You wanted to know what share of Se replaced by Sb brings the distance to the site's neighbours of HfTeSe (sheet) to 2.8534 Å, give or take 0.0040 Å. I ran PET-OMat-S calculations in UPET 0.3.1 to find out. Bear in mind that the only settings available for runs are 0, 8.33, 14.29 and 25 %.

I started at 0 %, which gave 2.6810 Å. The opening run took the setting at one limit of the range and fell short. Every remaining candidate therefore lay on one side, and 14.29 % came next, giving 2.8436 Å.

Still short of the target, though heading the right way, so I pushed on to 25 % and got 2.8546 Å. That falls within the tolerance, so no further runs were needed. Exactly 2.8534 Å would, by interpolation between the runs, correspond to about 23.83 %.